## Mean nearest-neighbour distance of crystals of space group P4/mmm: search for a target value

Among 11 crystals of space group P4/mmm, one with a mean nearest-neighbour distance of 2.46 Å, to within 0.02 Å, is sought. Each candidate is calculated in turn with SevenNet-l3i5 in SevenNet.

The table lists the known mean atomic mass of every candidate.

```
candidate  mean atomic mass (u)
Sr2TaSnO6                  57.1
CoNi6Pd                    64.7
TiTaAl5Co                  52.8
RbLaZr2S6                  59.9
FeRu                       78.5
Al4GaCo5                   47.2
Rb2Zr2O5                   48.2
Ba2NbSnO6                  58.2
Ba2NbInO6                  57.8
Ba2NbAlO6                  49.1
CoNiPt6                   161.0
```

Earlier results for crystals of space group P4/mmm show that those with a higher mean atomic mass mostly have a larger mean nearest-neighbour distance. This trend guided the choice of candidates.

The first candidate is CoNi6Pd, with a mean nearest-neighbour distance of 2.49 Å. This is too high, so a crystal with a lower mean atomic mass is next: RbLaZr2S6, at 59.9 u. It gives 2.70 Å. Contrary to the rule, RbLaZr2S6 leads away from the target. The mean atomic mass alone does not decide the outcome, and the search continues. With the value too high, the next candidate is Al4GaCo5, with a lower mean atomic mass (47.2 u). It yields 2.47 Å. This is the crystal sought. The search took three runs.